Candidates among crystals that contain niobium for a required shear modulus

The task is to find, among 12 crystals that contain niobium, one whose shear modulus equals 64.49 GPa within 5.00 GPa. Each candidate is calculated in turn with UPET at the PET-OMat-S level. In the following table, the formation energy known from earlier calculations is shown for each candidate.

```
candidate         formation energy (eV/atom)
TiNbAl2 (I4/mmm)                      -0.392
NbWMoSi6 (I4mm)                       -0.419
NbAl6Co (C2/m)                        -0.272
TiTaNb4N6 (P3m1)                      -1.059
TiTaNbN3 (P-62c)                      -1.289
NbW3C4 (Imm2)                         -0.195
NbNiCu2 (F-43m)                        0.019
Nb3W (P2/m)                           -0.003
ZrNb2MoN4 (P2/m)                      -0.914
ZrNb2MoN4 (Cm)                        -0.919
Li3Nb2Ir3B (R3m)                      -0.175
TiNbW2Si4 (Pmm2)                      -0.221
```

Among crystals that contain niobium, those with a higher formation energy have mostly been found to have a lower shear modulus. The choice is guided accordingly. The search is begun with NbNiCu2, for which 25.97 GPa is obtained. As the value lies below the target, TiNbW2Si4 is selected, having a lower formation energy of -0.221 eV/atom. It gives 43.55 GPa. By a straight line through the last two points, the target lies near a formation energy of -0.507 eV/atom. NbWMoSi6, with -0.419 eV/atom, comes closest and gives 146.67 GPa. A straight line through the last two results puts the target at a formation energy of about -0.261 eV/atom. Of the remaining candidates, NbAl6Co comes nearest (-0.272 eV/atom) and gives 63.06 GPa. This is the crystal that was sought, and the search ends after four runs.